MgZnIN (R3m): pressure required for a given density

For MgZnIN (R3m), which pressure gives a density of 6.223 g/cm³ within 0.050 g/cm³? Calculations with MACE-MPA-0 in MACE decide. The admissible settings are 0, 4, 8, 12 and 16 GPa, and no others.

Starting at 0 GPa: 5.487 g/cm³. It is known that pressure raises the density. With the value too low, the search moves to 4 GPa, which gives 5.767 g/cm³.

The last two runs, joined by a straight line, put the target near 10.5 GPa. Run at 12 GPa, the closest available: 6.241 g/cm³. That meets the target of 6.223 g/cm³ within the tolerance, so no further run is needed.